Al3Co2Ag (Cm): finding the pressure that gives the wanted lattice parameter b

Here we look for a pressure that brings the lattice parameter b of Al3Co2Ag (Cm) to 2.7761 Å. The tolerance is 0.0010 Å. The runs use PBEsol in CP2K 2026.2. The calculations can be done at 0, 1.5, 3 and 4.5 GPa. No other settings are available.

The first run, at 0 GPa, gives 2.8025 Å. The last value was too high. Since pressure usually shortens the lattice parameters, the right move is toward 3 GPa. The result there is 2.7848 Å.

From the last two runs, a linear estimate puts the target at about 4.5 GPa. We take 4.5 GPa, the closest available. It gives 2.7768 Å. The search ends here, after three runs, since this result meets the target within the tolerance.